### Finding the biaxial strain in the (001) plane that gives Na2Mg2CS (P4mm) the wanted volume per atom

Using PBEsol in SIESTA, we look for the biaxial strain in the (001) plane at which the volume per atom of Na2Mg2CS (P4mm) equals 18.46 Å³ to within 0.04 Å³. Keep in mind that calculations are available only at -1.5, -0.75, 0, +0.75 and +1.5 %, so the answer has to be one of these settings.

At 0 %, the first calculation yields 18.26 Å³. So far the result is too low. Recall that stretching a crystal usually gives it more volume. Following that, we try +1.5 % next and obtain 18.61 Å³. The linear estimate through the last two runs is about +0.86 %. At +0.75 %, the nearest setting available, the result is 18.44 Å³. That is within the tolerance, which ends the search after three runs.